Among 16 films that contain oxygen, the aim was an electron affinity of 4.65 eV to within 0.20 eV. Each candidate was calculated in turn with PW91 in SIESTA. All structures had first been relaxed with PBEsol.

The band gap of each candidate was known from earlier calculations:

| candidate | crystal structure | film | band gap (eV) |
|---|---|---|---|
| V2Zn2O7(110) | C2/m | 10.1 Å | 2.34 |
| YNbO4(001) | P2/c | 5.3 Å | 4.08 |
| Ba2YNbO6(110) | Fm-3m | 6.0 Å | 2.69 |
| TiO2(001) | C2/m | 6.3 Å | 2.56 |
| Ta2O5(010) | Cmmm | 19.5 Å | 0.84 |
| HfSO(001) | P2_13 | 8.5 Å | 2.13 |
| Ga2O3(100) | C2/m | 11.9 Å | 2.18 |
| ScAlSi2O7(001) | – | 9 Å, Sc at the surface | 2.72 |
| SiGeO4(001) | P2_1 | 7.0 Å | 2.81 |
| ZrTiO4(110) | C2/m | 7.3 Å | 3.37 |
| LaYO3(11-20) | P3m1 | 7.6 Å | 3.34 |
| Sr2ZrHfO6(100) | I4/m | 11.5 Å | 3.87 |
| NaClO4(001) | Cmcm | 14.2 Å | 5.67 |
| MnO2(001) | Pnma | 9.3 Å | 0.45 |
| Sc2TiSiO7(010) | Cm | 8.7 Å | 3.88 |
| MgGeO3(001) | C2/c | 5.1 Å | 2.83 |

For films that contain oxygen, a larger band gap had mostly come with a smaller electron affinity in earlier results, so the search followed that trend.

The search began with HfSO(001), at 2.95 eV. This was too low, so the next candidate had a smaller band gap: Ta2O5(010), at 0.84 eV. It gave 4.54 eV. It met the target of 4.65 eV, so no further crystals were examined.